The task is to pick out, from 14 crystals of four elements, a crystal whose band gap is 1.8 eV within 0.2 eV. Each candidate is calculated in turn with PBE, using FLEUR MaX-R8.1. The crystal structures were relaxed beforehand with a different method, PBEsol. For every candidate the mean atomic mass is already available, as shown in the following table.

\begin{tabular}{lrr}
\hline
candidate & structure & mean atomic mass (u) \\
\hline
KScTi2O6 & I-42m & 27.58 \\
GeBiSbSe4 & I-4m2 & 102.75 \\
CdHg2PbSe4 & P3m1 & 129.58 \\
KAlMo2O8 & P-3m1 & 32.16 \\
ScAl2InN4 & R3m & 33.72 \\
Na2YTe2F & Cmmm & 68.18 \\
CrAlMo4N6 & R3 & 45.57 \\
Al3AgPtRh & P4mm & 81.13 \\
MnAl2ReSn2 & P-4m2 & 88.76 \\
Sr2TiPbO6 & I4/m & 52.63 \\
KLaIrO4 & I4mm & 62.03 \\
RbLiBrCl & R3m & 51.94 \\
YAlGa2N4 & Pm & 38.92 \\
Ba2TaRuO6 & Fm-3m & 65.27 \\
\hline
\end{tabular}

Among crystals of four elements, a higher mean atomic mass has mostly gone with a smaller band gap in earlier results. That helped decide which candidate to try. I started with YAlGa2N4, which gave 1.4 eV. The result lies below the target. The next candidate was KAlMo2O8, with a lower mean atomic mass of 32.16 u, and it gave 4.0 eV. A straight line through the last two results puts the target at a mean atomic mass of about 37.88 u. Of the candidates left, ScAl2InN4 comes nearest, at 33.72 u, and it gave 1.6 eV. Since that is close enough to 1.8 eV, this crystal is the one the search was meant to find, and the search ends after three runs.